**Dependence of the in-plane stress of LuInAu2 (Heusler) on the biaxial strain in the (001) plane**

The question here is which biaxial strain in the (001) plane gives LuInAu2 (Heusler) an in-plane stress of 0.8 GPa, within 0.2 GPa. It is answered by a series of r2SCAN calculations in VASP. Calculations are available only at the settings -3, -1.5, +1.5 and +3 %.

The search begins at −1.5 %, where the result is −0.7 GPa. The value so far is too low. Since more stretching needs more tensile stress, the next run used +1.5 %, which gave 0.9 GPa. This is close enough to the target of 0.8 GPa, and the search stops. Exactly 0.8 GPa would correspond, by interpolation between the runs, to about +1.31 %.